# Search over biaxial strain in the (10-10) plane for a target density of C (P6_3/mmc)

The task was to determine at which biaxial strain in the (10-10) plane C (P6_3/mmc) has a density of 3.649 g/cm³ to within 0.020 g/cm³. I answered it with AIREBO runs in LAMMPS 22 Jul 2025. I can only run calculations at the following settings: -4.5, -3, -1.5 and 0 %.

I started at -4.5 % and obtained 3.877 g/cm³. The last value was too high. Because stretching a crystal usually lowers its density, I chose -1.5 % for the next run, and it gave 3.653 g/cm³. The result lies within the tolerance of the target, so no further runs are needed.